**Which of the films with (11-20) faces has the wanted electron affinity**

The question is which of 8 films with (11-20) faces has an electron affinity of 2.3 eV, within 0.1 eV. We calculate the electron affinity one candidate at a time, with SCAN in VASP. For the structures themselves we relied on a previous relaxation with r2SCAN. Before choosing, we list the band gap of each candidate, which earlier calculations have already provided.

| candidate | crystal structure | film | band gap (eV) |
|---|---|---|---|
| AlGa2Sb3(11-20) | P3m1 | 8.8 Å | 0.79 |
| HgSe(11-20) | wurtzite | 8.9 Å | 0.97 |
| Cd2HgS3(11-20) | P3m1 | 8.3 Å | 1.58 |
| Al4GaAsP4(11-20) | R3m | 5.8 Å | 0.66 |
| CdTe(11-20) | wurtzite | 9.2 Å | 1.90 |
| GaInSb2(11-20) | R3m | 9.1 Å | 0.70 |
| NaBeAs(11-20) | P6_3/mmc | 3.8 Å | 2.02 |
| In2AsP(11-20) | R3m | 6.3 Å | 0.79 |

We are guided by earlier results for films with (11-20) faces, in which those with a larger band gap mostly show a smaller electron affinity.

First we calculate Cd2HgS3(11-20) and obtain 4.5 eV. We are above the target, so we move to a larger band gap and take NaBeAs(11-20) (2.02 eV). The result is 2.3 eV. So this is the crystal in question, and no further candidates need to be checked.